The question is which share of Al replaced by In brings the volume per atom of Al5GaN6 (P31m) to 14.866 Å³, within 0.200 Å³. Each run uses PET-MAD-S 1.6 in UPET. The search is limited to runs at 0, 20, 60, 80 and 100 %.

The first run, at 80 %, gives 13.794 Å³. Too low so far. With a single run the direction is unknown, so 60 % is tried next: 12.918 Å³.

The last step went the wrong way, so 100 %, on the other side, is next. It gives 14.774 Å³. This is within tolerance of the target, 14.866 Å³, and the search ends after three runs.

Every run described, listed in order:

```
share replaced (%)  volume per atom (Å³)
80                                13.794
60                                12.918
100                               14.774
```